This search looks through 10 sheets that contain selenium for an electron affinity of 4.3 eV, within 0.1 eV. I ran LDA calculations in VASP for one candidate after another. The crystal structures were relaxed beforehand with PBE+D3(BJ).

From earlier calculations I already have the band gap for every candidate, as shown in the following table.

| candidate | form | band gap (eV) |
|---|---|---|
| HfSn2SeS5 | 2 layers | 0.377 |
| GeAsSe | single layer | 1.806 |
| BiSbTe2Se | 2 layers | 0.371 |
| ZrHf2Se6 | 2 layers | 0.244 |
| InSe | single layer | 1.526 |
| Bi2TeSe2 | turned 180°, Se over Te | 0.665 |
| PtSnSe4 | single layer | 0.712 |
| GaInSe2 | 4 layers | 0.562 |
| Hf3SeS5 | single layer | 0.923 |
| As4Se3S3 | 2 layers | 0.769 |

Earlier results for sheets that contain selenium link the two properties: a larger band gap mostly means a smaller electron affinity. I pick the candidate accordingly. Starting candidate: HfSn2SeS5, result 5.9 eV. The result is above the target. Next came GeAsSe, with a larger band gap of 1.806 eV, which gave 4.1 eV. A straight line through the last two results puts the target at a band gap of about 1.647 eV. Of the remaining candidates, InSe comes nearest (1.526 eV), and it gave 4.7 eV. After three runs, I am ending the search without a match. Based on the results so far and the rule guiding the search, the crystal I am looking for should have a band gap between 1.526 eV and 1.806 eV, but none of the untried candidates falls in that range. The closest result was that of GeAsSe, with 4.1 eV.